# Matching a target volume per atom among crystals of space group P6_3/mmc

To find which of 12 crystals of space group P6_3/mmc came to a volume per atom of 11.20 Å³, within 0.70 Å³, candidates were calculated singly in VASP 6.6.1 with TPSS. For all candidates, the mean atomic mass was known beforehand:

```
candidate  mean atomic mass (u)
Sn                       118.71
NiSb                      90.23
BaAgAs                   106.71
Cu                        63.55
BaO                       76.66
TiAlAg                    60.91
Mg2AsTe2                  75.75
Al3Si                     27.26
Na2MgPb                   69.37
ZrN                       52.62
YAlO3                     32.78
Ge                        72.63
```

In earlier results for crystals of space group P6_3/mmc, those with a higher mean atomic mass tended to have a larger volume per atom. Candidates were chosen with this in mind.

ZrN was calculated first. Its volume per atom was 14.20 Å³.

A candidate with a lower mean atomic mass was needed because the result was too high. YAlO3, with 32.78 u, gave 11.88 Å³.

This was the crystal sought, and the search ended after two runs.